Matching a wanted mean nearest-neighbour distance within crystals that contain potassium

The question here is which of 13 crystals that contain potassium has a mean nearest-neighbour distance of 2.384 Å, within 0.040 Å. We calculate the mean nearest-neighbour distance for one candidate at a time, using LDA in SIESTA 5.4.2.

For every candidate we already know the mean atomic mass, as listed below.

| candidate | mean atomic mass (u) |
|---|---|
| KNbCdWO6 (F-43m) | 52 |
| KIn6Au4 (P-6m2) | 138 |
| KNbSe3 (cubic perovskite) | 74 |
| K2Mg5Sn3 (I4/mmm) | 56 |
| KSbO3 (R-3) | 42 |
| KInTe2 (I4/mcm) | 102 |
| KBiS2 (R-3m) | 78 |
| K2SnO3 (Pnma) | 41 |
| KNbS3 (Amm2) | 46 |
| KLiBi2O6 (R32) | 56 |
| K2ZnCdAs2 (P-6m2) | 68 |
| KTiSeO (Pmm2) | 45 |
| KYNb2O6 (I-42m) | 41 |

Earlier results for crystals that contain potassium show that those with a higher mean atomic mass mostly also have a larger mean nearest-neighbour distance. We used this to guide the choice of candidates. First we calculate KNbS3 and obtain 2.464 Å. The result is above the target. We therefore pick K2SnO3, whose mean atomic mass is lower at 41 u, and obtain 2.198 Å. Too low, so we move to a higher mean atomic mass. The candidate KTiSeO has 45 u and gives 2.212 Å. The search is stopped at this point. Taken together, the results and the search rule place the mean atomic mass of the wanted crystal between 45 u and 46 u, with 2.384 Å as the aim. No untried candidate has a mean atomic mass inside that interval. The nearest value we obtained was 2.464 Å, for KNbS3.